## Finding the biaxial strain in its plane that gives MgCdCl4 (single layer) a chosen minimum direct gap

For MgCdCl4 (single layer), the task is to find the biaxial strain in its plane at which the minimum direct gap equals 4.10 eV to within 0.01 eV. The runs below are PBE+D3(BJ) calculations done in VASP. The runs can only be made at the following settings: 0, +0.8, +1.6 and +3.2 %.

As a starting point, we take +1.6 %. The result is 4.17 eV.

The result lies too high. One point alone does not show the trend, so we add a run at +3.2 %, which yields 4.10 eV.

This meets the tolerance, and the search finishes.